The task is to find, among 12 crystals of three elements, one with a Debye temperature of 325.3 K to within 20.0 K. Candidates are calculated one by one with PBEsol in the unnamed code. The volume per atom of each candidate is known from earlier calculations and is listed below.

| candidate | volume per atom (Å³) |
|---|---|
| AlIn6Sb7 (R3) | 33.803 |
| Sc2HfN3 (P-3m1) | 11.210 |
| TiVC (P4/nmm) | 11.368 |
| LaWO4 (Cmmm) | 14.236 |
| TaNi2Si2 (I4/mmm) | 12.587 |
| NaTaO3 (cubic perovskite) | 12.282 |
| BaTiO3 (cubic perovskite) | 12.513 |
| NbMo2N3 (P6_322) | 10.053 |
| Li2ZrF6 (P-31m) | 11.059 |
| CeSnO4 (R-3m) | 12.135 |
| TiIn3C3 (P6_3/mmc) | 15.002 |
| Ga2In5Sb7 (R3m) | 32.923 |

Among crystals of three elements, a larger volume per atom has mostly gone with a lower Debye temperature in earlier results, and the choice is guided by this.

For TaNi2Si2, the first candidate, the Debye temperature comes out at 429.7 K. The result exceeds the target. The next candidate is therefore TiIn3C3, whose volume per atom is larger at 15.002 Å³, and it yields 316.8 K. As the value meets the target of 325.3 K within the tolerance, the search ends with this crystal.